Our task is to find the pressure for which the minimum direct gap of GaInCu2S4 (I-42m) comes to 1.631 eV, allowing a deviation of 0.010 eV. The calculations are done with HSEsol in VASP. Before these calculations, the structures had been relaxed with another method, HSE06. The available settings are 0, 1.5, 3, 4.5 and 6 GPa. Any answer therefore has to be one of these values.

A first run at 0 GPa returns 1.361 eV. With the starting setting at one extreme and its result too low, the remaining options all lay in one direction. Following that direction, 1.5 GPa was run next and gave 1.452 eV. From a linear estimate based on the last two runs, about 4.5 GPa should reach the target. The closest setting available is 4.5 GPa, giving 1.595 eV. Since the last step helped but did not reach the target, we take 6 GPa, further along, and get 1.627 eV. This meets the target within the tolerance, and the search stops here. All together, four runs were made.